For InS (single layer), we search for the strain along the line at right angles to a shortest lattice vector under uniaxial stress that gives a minimum direct gap of 2.209 eV within 0.010 eV. The calculations use r2SCAN in VASP 6.6.1. For the structures, we rely on a prior relaxation with PBE. Only the settings -1.5, -0.75, 0, +0.75 and +1.5 % are open to calculation.

A first calculation at 0 % gives 2.164 eV. This lies below the target, and a single run does not show which way to go, so we make a second run at +0.75 %, which gives 2.115 eV. A linear estimate from the last two runs places the target near -0.69 %. We run at -0.75 %, the closest setting available, and obtain 2.212 eV. This is close enough to the target of 2.209 eV, which ends the search after three runs.

All runs discussed above appear below, listed in the order in which they ran.

| strain (%) | minimum direct gap (eV) |
|---|---|
| 0 | 2.164 |
| 0.75 | 2.115 |
| -0.75 | 2.212 |